The target was a volume per atom of 12.153 Å³ for Na3TaNb2O9 (P-3m1), with a tolerance of 0.040 Å³, and the setting to find was the pressure. All runs used PET-OMat-S in UPET. Runs were possible at 0, 5, 10 and 15 GPa and at no other settings.

The starting point was 0 GPa, and the run there gave 12.781 Å³. Since pressure lowers the volume per atom and the current value was too high, the next run went to 5 GPa. That run gave 12.453 Å³. A linear estimate from the previous two points gave about 9.6 GPa. I ran the nearest available setting, 10 GPa, which gave 12.165 Å³. With that run inside the tolerance, the search was complete after three runs.